Target: an ionisation energy of 4.728 eV, within 0.090 eV, among 14 films with (110) faces. Candidates are run one by one with PBEsol in SIESTA 5.4.2.

For each candidate, the band gap from earlier calculations is as follows.

<table>
<tr><th>candidate</th><th>crystal structure</th><th>film</th><th>band gap (eV)</th></tr>
<tr><td>TiO2(110)</td><td>C2/m</td><td>10.7 Å</td><td>2.744</td></tr>
<tr><td>TlBr(110)</td><td>rock salt</td><td>18.6 Å</td><td>2.201</td></tr>
<tr><td>Cs2NaScI6(110)</td><td>Fm-3m</td><td>16.8 Å</td><td>2.090</td></tr>
<tr><td>CdS(110)</td><td>zinc blende</td><td>12.5 Å</td><td>1.649</td></tr>
<tr><td>Mg2ZnCdO4(110)</td><td>P4mm</td><td>8.8 Å</td><td>1.302</td></tr>
<tr><td>Ti3Sn3Se2S10(110)</td><td>–</td><td>8 Å, Se at the surface</td><td>0.474</td></tr>
<tr><td>Na2PtH6(110)</td><td>Fm-3m</td><td>10.2 Å</td><td>3.531</td></tr>
<tr><td>ZnSe(110)</td><td>zinc blende</td><td>10.1 Å</td><td>2.001</td></tr>
<tr><td>GaInTl2Se4(110)</td><td>P2/m</td><td>6.8 Å</td><td>1.287</td></tr>
<tr><td>LaNiBi(110)</td><td>half-Heusler</td><td>4.7 Å</td><td>0.838</td></tr>
<tr><td>ZnGeAs2(110)</td><td>I-42d</td><td>4.1 Å</td><td>1.032</td></tr>
<tr><td>GaAs(110)</td><td>zinc blende</td><td>6.0 Å</td><td>0.227</td></tr>
<tr><td>Sc2GaN3(110)</td><td>I4/mmm</td><td>6.6 Å</td><td>1.239</td></tr>
<tr><td>Sn(110)</td><td>diamond</td><td>11.6 Å, H-capped</td><td>0.282</td></tr>
</table>

Guide for films with (110) faces, from earlier results: a larger band gap mostly comes with a higher ionisation energy.

1. The first candidate is Cs2NaScI6(110). Its ionisation energy comes out at 5.499 eV.
2. That is too high, so a crystal with a smaller band gap is next: Mg2ZnCdO4(110), at 1.302 eV. It gives 4.726 eV.

That matches the target of 4.728 eV, so this is the crystal sought. The search ends after two runs.